We look for the pressure at which Na3SbO3 (I-43m) has a lattice parameter a of 9.261 Å. A result within 0.020 Å of this counts as a match. All runs use MACE-MPA-0 in MACE. To answer this, we work with a short list of settings: 0, 3, 6 and 9 GPa. No other settings can be used for the runs.

Our first calculation is at 0 GPa, and the result is 9.619 Å. The value so far is too high. We know that pressure usually shortens the lattice parameters, so the next setting should lie on the side this points to. We try 3 GPa, which gives 9.422 Å. A straight line through the last two runs reaches the target at about 5.5 GPa. The nearest setting available is 6 GPa, and it gives 9.274 Å. Because this is within the tolerance, the search is finished after three runs.